Aim of this series: pick out, from 12 point defects in crystals that contain tin, a crystal with a change in volume per atom of -2.515 % within 0.100 %, calculating one candidate at a time with PBE+D3(BJ) in VASP. The table below records the distance to the site's neighbours of the candidates, taken from earlier calculations.

| candidate | crystal structure | defect | mean distance to neighbours (Å) |
|---|---|---|---|
| Sn2TeSeS2 | P3m1 | 25% As | 2.75 |
| HfSnS4 | P-3m1 | Se-doped, cell of 24 atoms | 2.67 |
| SnO | P4/nmm | Al-doped, cell of 32 atoms | 1.83 |
| TiNbSn2S8 | P3m1 | Bi-doped, cell of 36 atoms | 2.68 |
| HfSnSe3S | P3m1 | 8.33% Br | 2.80 |
| MoSnS4 | P-6m2 | Hf-doped, −2% biaxial strain in the (0001) plane, cell of 24 atoms | 2.51 |
| NbSnSeS3 | P3m1 | Ta-doped, cell of 24 atoms | 2.50 |
| ZrSn2S6 | P-3m1 | Ti-doped, cell of 36 atoms | 2.46 |
| ZrSnS4 | P3m1 | I-doped, cell of 36 atoms | 3.01 |
| Sn4SeS7 | Pm | Bi-doped, cell of 24 atoms | 2.73 |
| PtSnSeS3 | P3m1 | Bi-doped, −0.8% biaxial strain in the (0001) plane, cell of 24 atoms | 3.06 |
| SnSe2 | CdI2 type | Br-doped, cell of 27 atoms | 2.91 |

Guide for the choice: in earlier results for point defects in crystals that contain tin, those with a larger distance to the site's neighbours mostly also had a larger change in volume per atom.

1. Run 1 was on Bi-doped PtSnSeS3. The change in volume per atom came to 2.247 %.
2. To bring the value down toward the target, a smaller distance to the site's neighbours was tried: Al-doped SnO, at 1.83 Å, which gave -2.492 %.

Its result lay within the tolerance, so this was the crystal looked for. The search ended after two runs.